Calculations with RPBE+D3 in GPAW 26.7.0 were used to find the biaxial strain in the (0001) plane giving Si2SnC3 (P3m1) a density of 4.752 g/cm³, within 0.010 g/cm³. Only the settings -3, -2, -1 and 0 % were available for the runs.

At 0 %, the first run gave 4.581 g/cm³. The result up to this point was too low, and stretching a crystal usually lowers its density. The search therefore went on with -2 %, which gave 4.749 g/cm³. With this the target was reached within the tolerance. The search took two runs in total.